# Adjustment of biaxial strain in the (100) plane toward a set density for AlB3N4 (P-4m2)

At which biaxial strain in the (100) plane does the density of AlB3N4 (P-4m2) come to 3.607 g/cm³, within 0.007 g/cm³? This was answered with PBEsol calculations in VASP 6.6.1. Runs were possible only at -2.25, -1.5, -0.75 and 0 %.

The first run, at 0 %, gave 3.471 g/cm³. The last value came out too low. As stretching a crystal usually lowers its density, the appropriate side was clear, and -0.75 % produced 3.515 g/cm³. From a straight line through the last two points, the target lay at about -2.32 %. A run at the nearest available setting, -2.25 %, returned 3.606 g/cm³. This met the target: at -2.25 % the result was 3.606 g/cm³, after three runs.

All runs described above are listed below in the order in which they were made.

\begin{tabular}{lr}
\hline
strain (\%) & density (g/cm³) \\
\hline
0 & 3.471 \\
-0.75 & 3.515 \\
-2.25 & 3.606 \\
\hline
\end{tabular}